Here it is shown how one of 10 crystals of 5 elements can be found with a formation energy within 0.070 eV/atom of -0.361 eV/atom. Each calculation is made with PBEsol in the unnamed code and covers a single candidate. The mean nearest-neighbour distance of each candidate is known from earlier calculations and is listed in the following table.

```
candidate       structure  mean nearest-neighbour distance (Å)
CdCuAgGeTe4           I-4                                 2.61
Ba2MgInSiGe            Cm                                 2.94
Ta3Nb4VC5N3            Cm                                 2.18
YCd2BiBr2O4            Pm                                 2.27
LuScSiGeO7             P1                                 1.76
La2AuPt3Si2Sn2         C2                                 2.67
CdCu2PbTeS3            Cm                                 2.38
Cs2LiGaH4F2          C2/m                                 2.05
ZnCu2SnSe3S            Cm                                 2.34
TiTa2RuPb4O12      I4/mmm                                 2.11
```

Earlier results for crystals of 5 elements show that those with a larger mean nearest-neighbour distance mostly have a higher formation energy. This is used to guide the choice of the next candidate.

The search is started with CdCuAgGeTe4. Its formation energy comes out as -0.121 eV/atom.

A smaller mean nearest-neighbour distance should bring the value down, so CdCu2PbTeS3 is chosen, with 2.38 Å. Its result is -0.265 eV/atom.

A linear estimate from the last two results gives a mean nearest-neighbour distance of about 2.23 Å for the target. Among those left, YCd2BiBr2O4 is nearest with 2.27 Å. It gives -1.690 eV/atom.

By a linear estimate through the last two points, a mean nearest-neighbour distance of about 2.37 Å would be needed. Of the candidates not yet calculated, ZnCu2SnSe3S comes nearest, at 2.34 Å, and its result is -0.393 eV/atom.

This result lies within the tolerance, and the search among the crystals is stopped here after four runs.